The aim is to find, among 10 crystals of space group Cmce, a crystal whose volume per atom is 17.44 Å³ to within 0.80 Å³. Candidates were calculated one after another using PBE+U in VASP.

The mean atomic mass is available for all candidates and is tabulated here.

| candidate | mean atomic mass (u) |
|---|---|
| RbBaNiO3 | 55 |
| Eu3AlSb3 | 121 |
| Sr2EuAlBi3 | 140 |
| Ca4Mn2O7 | 29 |
| V2Fe3O8 | 31 |
| BaNaCrO3 | 43 |
| Ca2MnF6 | 28 |
| EuAuAs2 | 125 |
| KSrFeO3 | 38 |
| Eu5Bi2P2 | 138 |

In earlier results for crystals of space group Cmce, crystals with a higher mean atomic mass have mostly shown a larger volume per atom. This observation is used to choose among the candidates.

For Sr2EuAlBi3, the first candidate, the calculated volume per atom is 36.79 Å³. The value lies above the target. KSrFeO3, whose mean atomic mass is lower at 38 u, is therefore calculated next and gives 16.91 Å³. The result falls within the tolerance, so this crystal is the one that was looked for, and the search ends after two runs.